The question here is which isotropic strain brings the pressure of Si (diamond) to 4.20 GPa within 0.20 GPa, and we address it with PBEsol in the unnamed code. Because the runs could be performed only at -1.34, -1.19, +0.94 and +1.76 %, the search for the wanted value is restricted to these settings.

The first run, at +0.94 %, gives −2.48 GPa.

The value so far was too low. Because compressing the lattice raises the pressure, the next run used −1.34 %, which gave 4.13 GPa. After two runs, the setting −1.34 % gives 4.13 GPa, which meets the target of 4.20 GPa.